We have 12 crystals with the zinc-blende structure and want one with a Young's modulus of 117.8 GPa, allowing 10.0 GPa. Calculations with MACE-MPA-0 in MACE are made for one candidate at a time. For each candidate, the table lists the volume per atom from earlier calculations.

| candidate | volume per atom (Å³) |
|---|---|
| MgS | 23.23 |
| InP | 26.72 |
| SnC | 16.07 |
| LaAs | 39.48 |
| CdS | 26.30 |
| AlP | 20.68 |
| BN | 6.00 |
| CdTe | 36.82 |
| SiSn | 27.29 |
| HgSe | 31.11 |
| SiC | 10.55 |
| TiC | 13.08 |

We let earlier results for crystals with the zinc-blende structure guide the choice. In those, a larger volume per atom mostly came with a lower Young's modulus.

Starting with InP, we obtain 75.2 GPa. The result is below the target. We therefore try MgS, with a smaller volume per atom of 23.23 Å³, and obtain 52.5 GPa. Here the rule of thumb fails: the result for MgS moved away from the target. The volume per atom alone does not fix the outcome, and we keep searching. We fall short of the target, so the next candidate is AlP, with a smaller volume per atom of 20.68 Å³. Its result is 115.3 GPa. This is the crystal we were looking for, and the search ends here after three runs.